We search for the biaxial strain in the (0001) plane at which the volume per atom of ReWMo2S8 (P3m1) equals 17.62 Å³ within 0.03 Å³, using PBE+D3(BJ) in VASP. Runs can only be done at 0, +0.75, +1.5 and +2.25 %. Nothing in between is available.

At 0 %, the first calculation yields 17.22 Å³.

So far the result is too low. It is known that stretching a crystal usually gives it more volume. This points to +1.5 % as the next setting, and it gives 17.61 Å³.

This lies within the tolerance, and the search ends.